## The band gap of GaInS2 (P6_3mc) as a function of number of layers

For GaInS2 (P6_3mc), we want the number of layers at which its band gap equals 1.602 eV within 0.050 eV. Runs with rVV10 in the unnamed code settle this. Only the settings 1, 2, 3 and 4 layers were available for the calculations.

Our first run is at 4 layers, and it comes out at 0.588 eV. With the first run at an extreme setting and its value too low, every remaining setting lies on one side of it. Of these, we take 3 layers next, and it gives 0.820 eV. That moved in the right direction, though not far enough. The next run is further on, at 1 layer, with 1.623 eV. Since the result now agrees with the target within the tolerance, no further runs are needed.

To keep track of them, the runs are listed here in the same order in which they were done.

```json
[
  {"layers": 4, "band gap (eV)": 0.588},
  {"layers": 3, "band gap (eV)": 0.820},
  {"layers": 1, "band gap (eV)": 1.623}
]
```